For ZrHfTiN3 (P3m1), we search for the biaxial strain in the (0001) plane that gives a strain normal to the plane of 0.65 % within 0.10 %, calculating each setting with MACE-MPA-0 in MACE. Keep in mind that calculations are available only at -1.6, -0.8, +0.8 and +1.6 %, so the answer has to be one of these settings.

We start at -1.6 % and obtain 1.40 %. So far the result is too high. Recall that a crystal that is stretched in a plane usually gets thinner across it. Following that, we try +0.8 % next and obtain -0.67 %. Fitting a straight line to the last two results suggests -0.73 %. Rounding to the nearest available setting, we run -0.8 % and get 0.69 %. The target is met within the tolerance, and the search is complete.